# Target elastic constant C44 of AlBN2 (P-4m2) via control of biaxial strain in the (001) plane

The question is at which biaxial strain in the (001) plane the elastic constant C44 of AlBN2 (P-4m2) equals 210.4 GPa, to within 0.8 GPa. It is answered by PBEsol calculations carried out in Quantum ESPRESSO. Runs are available only at the following settings: 0, +1.5, +3 and +4.5 %.

The initial calculation at 0 % yields 212.2 GPa.

The initial run, at the outermost available setting, gave a value that is too high. One side of the range is left. +3 % is tried next and yields 204.5 GPa.

The target is bracketed by 0 % and +3 %. Run at +1.5 %, in between: 210.2 GPa.

The tolerance is met. No further runs are made.

Interpolation between the runs gives exactly 210.4 GPa at about +1.35 %.